We ask at which pressure the change in volume per atom of ZrO (P-62m) reaches −2.22 %, within 0.30 %. We answer this with r2SCAN calculations in VASP. Calculations are available only at 5, 10, 15 and 20 GPa.

The initial setting is 20 GPa. It yields −7.72 %.

A value that is too low results from the first, extreme setting. Only the settings on one side stay in play. 10 GPa follows and gives −4.25 %.

Fitting a straight line to the last two points gives roughly 4.1 GPa. The nearest setting we can use is 5 GPa. It returns −2.24 %.

The target, −2.22 %, is thus met within the tolerance. In total the search took three runs.